For Ni2Cu3 (C2/m), we seek the strain along [100] under uniaxial stress that yields a density of 9.39 g/cm³ to within 0.01 g/cm³, by means of r2SCAN calculations in VASP. No settings other than -3, -2, -1 and 0 % were included in the calculations.

The search begins at 0 %, where the value is 9.30 g/cm³. The present value is too low. Because stretching a crystal usually lowers its density, the appropriate next setting is -1 %, and this yields 9.35 g/cm³. A straight line through the last two runs reaches the target at approximately -1.8 %. The nearest available setting, -2 %, gives 9.39 g/cm³. Agreement with 9.39 g/cm³ is thus achieved within the tolerance, concluding the search after three runs.